The search covers 11 crystals with the rock-salt structure. For each candidate, VASP 6.6.1 calculates the band gap with mBJ. The target is 3.2 eV, with a tolerance of 0.2 eV. PBEsol was used for an earlier relaxation of the crystal structures.

The search uses the known mean atomic mass of each candidate, given below.

| candidate | mean atomic mass (u) |
|---|---|
| NaH | 12 |
| CsH | 67 |
| MgSe | 52 |
| CdO | 64 |
| RbH | 43 |
| PbS | 120 |
| NaCl | 29 |
| LiH | 4 |
| KH | 20 |
| GaN | 42 |
| SrSe | 83 |

For crystals with the rock-salt structure, earlier results show a trend. Where the mean atomic mass is higher, the band gap is mostly smaller. The choice of candidates follows this trend.

Candidate one is RbH. It yields 5.5 eV.

This result is too high. The next candidate therefore has a higher mean atomic mass. It is SrSe, with a mean atomic mass of 83 u. Its result is 3.1 eV.

This crystal meets the tolerance. The search among candidates is complete.